The question addressed by these PET-OMat-S calculations in UPET 0.3.1 is at which strain along [110] under uniaxial stress the mean nearest-neighbour distance of TiGa3 (I4/mmm) equals 2.63 Å, within a tolerance of 0.01 Å. Runs can be performed at -3, -2, -1 and 0 %, and at no settings in between.

The first run, at 0 %, gives 2.69 Å.

At this point the result is too high. It is known that stretching a crystal usually moves its atoms apart. This points the search toward -2 %, where the value is 2.64 Å.

This meets the target of 2.63 Å within the tolerance, so the search stops after two runs.